The task is to identify, among 15 crystals that contain aluminium, a crystal whose longitudinal speed of sound equals 6.217 km/s within 0.080 km/s. Calculations are performed with GFN1-xTB in tblite for one candidate at a time. Already available for every candidate is the mean atomic mass, listed in the following table.

| candidate | mean atomic mass (u) |
|---|---|
| Al3As2P (I-4m2) | 43.63 |
| AlGa3In2P6 (Cm) | 54.30 |
| Al4GaAs5 (R3m) | 55.23 |
| Al2AsP (Pmmm) | 39.96 |
| Al4AsP2N (Pm) | 32.35 |
| Al3Ga3AsP5 (Pmm2) | 43.33 |
| Al4SbP3 (P-43m) | 40.33 |
| Ga3AlAs4 (P3m1) | 66.98 |
| Al8As5P3 (Pm) | 42.71 |
| Al2Ga3InAs5P (Cm) | 65.29 |
| Al2AsP (P3m1) | 39.96 |
| Al3AsP2 (P-4m2) | 36.30 |
| Al2Ga5InSb2P6 (Fmm2) | 59.17 |
| Al5As2P3 (R3m) | 37.77 |
| Al2Ga3InP6 (Cm) | 46.98 |

In earlier results for crystals that contain aluminium, those with a higher mean atomic mass have mostly shown a lower longitudinal speed of sound, and the selection of candidates relies on this.

We begin with AlGa3In2P6, and the calculation gives 4.615 km/s. Because the last result is too low, we move to Al4AsP2N, whose mean atomic mass of 32.35 u is lower. The calculation yields 6.350 km/s. By a straight line through the last two results, the target lies near a mean atomic mass of 34.03 u. Al3AsP2 comes closest among the rest (36.30 u) and gives 6.423 km/s. The result for Al3AsP2 moved away from the target, contrary to the rule of thumb, so the mean atomic mass is evidently not the only factor. The search continues nonetheless. Since the result lies above the target, we turn to a crystal with a higher mean atomic mass, namely Al2AsP (Pmmm) at 39.96 u. It gives 5.807 km/s. From the last two results on a straight line, the target lies at about 37.52 u in mean atomic mass. The run on Al5As2P3 (37.77 u) gives 6.235 km/s. This crystal thus meets the target within the tolerance, which concludes the search after five runs.